## Selecting from films with (11-20) faces by ionisation energy

For 10 films with (11-20) faces, the question is which one has an ionisation energy of 5.14 eV, give or take 0.04 eV. The ionisation energy of each candidate is calculated in turn with LDA in VASP. Each candidate's band gap comes from earlier calculations and is shown in the following table.

```
candidate         crystal structure    film  band gap (eV)
BeGeAs2(11-20)                  R3m   7.6 Å            0.2
Al5SbAs3P(11-20)                R3m   8.1 Å            0.9
NaLuS2(11-20)                  R-3m   7.6 Å            2.4
AlInO3(11-20)                   R3c  10.2 Å            1.9
MgZn3O4(11-20)                 P3m1   8.0 Å            1.7
Mg4Se3S(11-20)                  R3m   6.2 Å            2.6
HfSiC2(11-20)                  P3m1  10.0 Å            1.3
ScInCdO4(11-20)                 R3m   8.5 Å            1.6
AlGaPN(11-20)                  P3m1   5.2 Å            1.4
In4As3N(11-20)                  R3m   6.1 Å            0.4
```

The choice of candidates follows a pattern seen in earlier results for films with (11-20) faces: a larger band gap mostly comes with a higher ionisation energy.

The first candidate is NaLuS2(11-20), and its ionisation energy comes out as 5.32 eV. Too high. The search turns to AlInO3(11-20), whose band gap of 1.9 eV is smaller, and finds 6.88 eV. This does not fit the rule of thumb: the result for AlInO3(11-20) is further from the target, showing that band gap alone does not settle it. The search continues. With the result too high, BeGeAs2(11-20) follows, having a smaller band gap of 0.2 eV. It gives 5.14 eV. This crystal is the one that was looked for, found after three runs.